My goal was a mean nearest-neighbour distance of 2.205 Å for Ti3GeC2 (P6_3/mmc), within 0.001 Å, by adjusting the pressure. I did the calculations in the unnamed plane-wave code at the r2SCAN level. Runs are possible only at 0, 1.5, 3 and 4.5 GPa.

I began with 1.5 GPa, which gave 2.210 Å.

The last result was too high, and since pressure usually brings the atoms closer together, 3 GPa was the sensible next setting. That run gave 2.205 Å. Close enough to the target, so I stopped here.